Worked exercise: searching zirconium-doped crystals for a given maximum gap near the Fermi level

Which of 12 zirconium-doped crystals has a maximum gap near the Fermi level of 4.19 eV, within 0.10 eV? The maximum gap near the Fermi level is calculated with r2SCAN in the unnamed code, one candidate at a time.

Before the search, we gather the distance to the site's neighbours of each candidate from earlier calculations into a table.

```
candidate,crystal structure,defect,mean distance to neighbours (Å)
Na3VO4,I-42m,"Zr-doped, cell of 32 atoms",1.9639
Sc3Zn2InO8,Cm,"Zr-doped, cell of 28 atoms",2.0295
ScAlGaInO6,R3,"Zr-doped, cell of 40 atoms",2.1303
MgTa2O6,P4_2/mnm,"Zr-doped, cell of 36 atoms",2.0838
HfTi2Pt4Sb4,I-42m,"Zr-doped, cell of 44 atoms",2.7119
Ca2VO3,C2/m,"Zr-doped, cell of 48 atoms",2.2776
ScInN2,R-3m,"Zr-doped, +1.6% biaxial strain in the (0001) plane, cell of 28 atoms",2.2832
BaTiS4,C2/c,"Zr-doped, cell of 48 atoms",2.5827
PbTiO3,P4mm,"Zr-doped, cell of 40 atoms",2.2707
BaTiO3,Amm2,"Zr-doped, cell of 40 atoms",2.0989
HfNF,half-Heusler,"Zr-doped, cell of 48 atoms",2.2389
YAl4N5,C2/m,"Zr-doped, cell of 60 atoms",2.1975
```

Since earlier results for zirconium-doped crystals show the maximum gap near the Fermi level mostly falling as the distance to the site's neighbours rises, we choose candidates with this in mind.

1. We start with Zr-doped BaTiO3. The calculation gives 2.73 eV.
2. The result is below the target. The next candidate should have a smaller distance to the site's neighbours, so we take Zr-doped Na3VO4 (1.9639 Å) and obtain 4.20 eV.

This is the crystal we were looking for, so the search ends after two runs.